The band gap of GeSnTeSe (single layer) depends on the strain along a shortest lattice vector under uniaxial stress, and the task is to find the setting at which it equals 0.680 eV within 0.020 eV. All calculations use LDA in SIESTA. The crystal structures used here had been relaxed beforehand with rev-vdW-DF2. Only the settings 0, +1, +2 and +3 % are available for the runs.

At 0 %, the first run gives a value of 0.627 eV. The search began at one of the two extreme settings, and the value obtained there was too low. This leaves only the settings on a single side as options, and +2 % was run next. It gave 0.777 eV. A straight line through the last two results reaches the target at about +0.7 %. The nearest available setting is +1 %, which gives 0.709 eV. Since the target of 0.680 eV falls between the results for 0 % and +1 %, and these are neighbouring settings, no setting in between is available to try. Neither result is within the tolerance, so the search stops here. The better of the two is +1 %, with 0.709 eV, and interpolating linearly gives about +0.6 % as the point where the target would be met.